Among 16 crystals that contain carbon, we look for one with a minimum direct gap of 0.819 eV within 0.100 eV. PBE calculations in VASP handle one candidate after the other. Below, we list the mean atomic mass that is already known for each candidate.

| candidate | mean atomic mass (u) |
|---|---|
| BaMgC2O6 (R-3m) | 28.2 |
| Li4SiCO6 (C2) | 13.7 |
| Si4SnC5 (Imm2) | 29.1 |
| SiC (zinc blende) | 20.0 |
| MgCdC2S6 (R-3) | 35.3 |
| NbTlC2 (P6_3mc) | 80.3 |
| CdCO3 (R-3c) | 34.5 |
| SnC3O8 (P3m1) | 23.6 |
| GeC (P6_3mc) | 42.3 |
| TiSi5C6 (R3) | 21.7 |
| Si3Pb2C5 (P3m1) | 55.9 |
| Hf2Si3C5 (R3m) | 50.1 |
| TiC (zinc blende) | 29.9 |
| HfTiSi8C10 (Cm) | 28.6 |
| Ga4C3 (R-3m) | 45.0 |
| NaC (I4_1/acd) | 17.5 |

For crystals that contain carbon, earlier results link a higher mean atomic mass to a smaller minimum direct gap in most cases, and the choice of the next candidate follows this trend.

We start with Li4SiCO6, whose minimum direct gap comes out as 3.715 eV. To bring the value down, the next candidate is Ga4C3, with a higher mean atomic mass of 45.0 u. It gives 1.006 eV. The last two results, joined by a straight line, point to a mean atomic mass of about 47.2 u. Of the candidates left, Hf2Si3C5 lies closest with 50.1 u. It gives 0.775 eV. That matches the target of 0.819 eV within the tolerance, and the search ends after three runs.